I searched for the biaxial strain in the (100) plane at which the calculated volume per atom of GaInSbP (Pmm2) equals 28.64 Å³ within 0.09 Å³. All runs used PBE in GPAW. I could run the calculations only at the following settings: -2.4, -1.2, 0, +1.2 and +2.4 %.

I began at -2.4 %, which gave 27.23 Å³. The last result was too low, and because stretching a crystal usually gives it more volume, the following run used -1.2 %. It returned 27.65 Å³. From a straight line through the previous two runs, I estimated about +1.6 %. The nearest setting available was +1.2 %, where the value came out as 28.59 Å³. With this value inside the tolerance, I ended the search, having made three runs.